Screening of crystals of space group I4/mmm by formation energy

Task: among 10 crystals of space group I4/mmm, find one with a formation energy of −2.424 eV/atom ± 0.060 eV/atom. Candidates are calculated one by one with PBE in CP2K.

The table below lists the mean nearest-neighbour distance for each candidate, as obtained in earlier calculations.

| candidate | mean nearest-neighbour distance (Å) |
|---|---|
| W2Mo | 2.75 |
| Lu4Sb2O | 2.69 |
| Zr3CN2 | 2.30 |
| Sr3Mo2O7 | 2.16 |
| Ta4NbC5 | 2.22 |
| SnPb4Te5 | 3.26 |
| Co2NiSi6 | 2.31 |
| SnPb4Se5 | 3.07 |
| Ta2W | 2.79 |
| SnPb4S5 | 2.98 |

Earlier results for crystals of space group I4/mmm show that those with a larger mean nearest-neighbour distance mostly have a higher formation energy. This trend, which holds for crystals of space group I4/mmm, was used to guide the choice.

1. For Ta4NbC5, taken first, the formation energy is found to be −0.708 eV/atom.
2. To bring the value down, Sr3Mo2O7 is calculated (mean nearest-neighbour distance 2.16 Å, smaller): −2.452 eV/atom.

This matches the target within the tolerance, and the search ends with this crystal.